A volume per atom of 13.549 Å³, within 0.020 Å³, was sought for NbW2MoSi8 (P2/m) by varying the biaxial strain in the (010) plane. All runs were performed with PET-OMAD-S in UPET. Results can be obtained at -0.5, 0, +0.5 and +1 %, and at no other settings.

The search was begun at -0.5 %, where 13.502 Å³ was obtained. Because stretching a crystal usually gives it more volume, a value that is too low indicates on which side the next setting should lie. Accordingly, 0 % was tried, with a result of 13.599 Å³. Between -0.5 % and 0 %, two neighbouring settings, the target of 13.549 Å³ is passed, but neither result lies within the tolerance. The nearer one belongs to -0.5 % and amounts to 13.502 Å³. On a straight line between the two, the target would be reached at about -0.26 %.